# A target maximum atomic spin moment for BaMnSbF (P4/nmm): search over the pressure

The maximum atomic spin moment of BaMnSbF (P4/nmm) is to be brought to 3.81 μB, within 0.01 μB. The required pressure is found by runs with r2SCAN, done in VASP. For the structures, an earlier relaxation with PBEsol was used. Only the settings 0, 1.5, 3 and 4.5 GPa are available for runs.

A first run at 0 GPa gives 4.05 μB. Too high a value was returned by the first run. That run had been made at an extreme setting. For this reason the remaining candidates all lie on one side, and 3 GPa is taken next. The result is 3.89 μB. From a linear estimate, the target is expected near 4.5 GPa. So 4.5 GPa is used, as the closest setting. The result is 3.81 μB. The tolerance is met, so no further runs are needed.